Of 10 crystals that contain calcium, which reaches a mean nearest-neighbour distance of 3.058 Å (tolerance 0.010 Å)? Each candidate is calculated in turn with MACE-MPA-0 in MACE 0.3.16.

Candidates with their known mean atomic mass:

```
candidate	structure	mean atomic mass (u)
Ca2TiRuO6	P4/mmm	32.5
Ca2Zn5O7	R3m	37.1
CaRhO3	Cmcm	38.2
Ca3Sc2HfO9	P-3m1	35.5
BaCaSn2O6	Pm	51.1
CaMg2WO6	P2_1/c	36.9
Ca2PbO4	Pbam	50.2
CaIn2Si2O8	P-3c1	34.9
CaAg	Cmcm	74.0
BaSr2CaZr4O12	Imm2	45.5
```

Among crystals that contain calcium, those with a higher mean atomic mass have mostly had a larger mean nearest-neighbour distance in earlier results. The choice follows this trend.

The first candidate, BaCaSn2O6, gives 2.177 Å. A higher mean atomic mass should raise the result. Candidate CaAg (74.0 u) gives 3.059 Å. The target was 3.058 Å, and this crystal meets it. Search stopped after two runs.